At which share of Ta replaced by Nb does the volume per atom of Ta2O5 (Pbam) come to 17.57 Å³, within 0.02 Å³? The search answers this with MACE-MPA-0 calculations in MACE. Calculations are available only at 0, 25, 50, 75 and 100 %.

The search starts at 25 %. The result is 17.46 Å³. The result is too low. A single run cannot show the direction. The next run is at 50 %, and it gives 17.57 Å³. This is within the tolerance. The search ends here.